Using SIESTA with PBEsol, runs at several values of the thickness of a film with (111) faces are made until the band gap of Cu2O (Pn-3m) is within 0.02 eV of 0.54 eV. The structures used here come from an earlier relaxation with r2SCAN. Runs are available only at the following settings: 4.8, 7.2, 9.7 and 12.1 Å.

The first run, at 12.1 Å, gives 0.47 eV. The search started at one end of the range of settings. That first value was too low, so the search has to head the other way. Trying 7.2 Å gives 0.60 eV. The target lies between the results at 7.2 Å and 12.1 Å, so the next run is at 9.7 Å, between the two. It gives 0.53 eV. That falls within the tolerance, which completes the search in three runs.